Using PBEsol in VASP, we compute the refractive index of 13 crystals that contain potassium one by one until a candidate reaches 1.285 within 0.030.

Earlier calculations provide the band gap of each candidate, listed in the following table.

```
candidate  structure  band gap (eV)
KMg2BO3F2        R32            4.4
KSbF6          Fm-3m            5.4
KAg2PS4        I-42m            1.2
KMgBO3      P6_3/mmc            4.1
CsKHCl          P4mm            2.9
CsKMgSe2       P-4m2            1.5
KAgBr2         P-3m1            2.1
CsKCl2          Cmcm            4.6
KMgHBr2         Pmmm            3.9
KSbO3            R-3            2.8
KNa2AsO4       I-42m            3.5
Cs3KCl4        Pm-3m            4.7
K3Mo2ClO7   P6_3/mmc            3.3
```

The choice of candidates follows a trend seen in earlier results for crystals that contain potassium. In these, a larger band gap usually comes with a lower refractive index.

The search begins with CsKHCl, which yields 1.625.

This is too high, so we turn to a crystal with a larger band gap: KMg2BO3F2, with a band gap of 4.4 eV, gives 1.422.

A straight line through the last two results puts the target at a band gap of about 5.4 eV. Of the remaining candidates, KSbF6 comes closest (5.4 eV) and gives 1.290.

The value matches the target of 1.285 within the tolerance, so this crystal ends the search after three runs.